The search concerns AlTe (single layer): which share of Al replaced by Ga gives a band gap of 1.031 eV, within 0.020 eV? It is carried out with PBEsol in GPAW. The available settings are limited to 0, 25, 50, 75 and 100 %.

A first run at 50 % gives 1.370 eV. The value is too high, and the direction to go is not yet clear. A second run at 75 % gives 1.112 eV.

The last step went the right way, but not far enough. Further on, 100 % gives 1.033 eV. The target of 1.031 eV is met within the tolerance. The search is complete after three runs.

All runs described above are listed below in the order in which they were made.

| share replaced (%) | band gap (eV) |
|---|---|
| 50 | 1.370 |
| 75 | 1.112 |
| 100 | 1.033 |